# Setting the volume per atom of SrCoO3 (cubic perovskite) by biaxial strain in the (001) plane

Which biaxial strain in the (001) plane gives SrCoO3 (cubic perovskite) a volume per atom of 10.857 Å³? A deviation of up to 0.010 Å³ is accepted. The volume per atom is calculated with rSCAN in VASP. Runs are possible only at -3, -2, -1 and 0 %.

At 0 %, the result is 10.905 Å³.

The value so far is too high. Since stretching a crystal usually gives it more volume, the next setting is -1 %. It gives 10.863 Å³. With 10.863 Å³, the run at -1 % meets the target of 10.857 Å³. In total, two runs were needed.